Among 15 films that contain zirconium, we look for a net spin moment per atom of 0.531 μB within 0.020 μB, running PBEsol calculations in the unnamed plane-wave code for one candidate at a time. Earlier calculations give the mean nearest-neighbour distance for each candidate, as the table lists.

```
candidate,crystal structure,film,mean nearest-neighbour distance (Å)
ZrVSe4(010),Pc,6.3 Å,2.403
ZrTiAg(001),–,"12 Å, Ti at the surface",2.852
Zr2Ti3V10C10(11-20),–,"7 Å, Zr at the surface",1.972
Zr3MnCo2B3C3(100),–,"10 Å, Mn at the surface",1.814
ZrCrCN(11-20),P3m1,6.0 Å,1.905
ZrTi3CrN5(110),I4mm,6.4 Å,2.038
Zr3VW2C6(11-20),–,"9 Å, V at the surface",2.112
Zr13Ti2O10(10-11),–,"12 Å, Ti at the surface",2.161
ZrTiCoSi2(100),I-4m2,7.5 Å,2.442
GdZrPt6(111),–,"9 Å, Zr at the surface",2.776
Zr3FeCo2B3C3(100),–,"10 Å, Fe at the surface",1.819
Zr4CrN5(010),Immm,6.8 Å,2.177
Zr2Ti2VN5(010),Imm2,6.5 Å,2.084
ZrMn2(10-10),P6_3/mmc,8.4 Å,2.546
Zr3TiW2C6(11-20),–,"9 Å, Ti at the surface",2.142
```

The search relies on earlier results for films that contain zirconium, in which a larger mean nearest-neighbour distance mostly comes with a larger net spin moment per atom.

We start with ZrCrCN(11-20), which gives 0.037 μB. The last value lies below the target, so the next candidate needs a larger mean nearest-neighbour distance. We choose ZrMn2(10-10) (2.546 Å), which gives 0.608 μB. A linear estimate from the last two results suggests a mean nearest-neighbour distance of roughly 2.460 Å. The closest remaining candidate is ZrTiCoSi2(100), with 2.442 Å, whose calculation yielded 0.148 μB. The search ends without a match. The results so far and the rule that guides the search place the wanted crystal at a mean nearest-neighbour distance between 2.442 Å and 2.546 Å, but none of the untried candidates falls in that range. The closest result is that of ZrMn2(10-10), at 0.608 μB.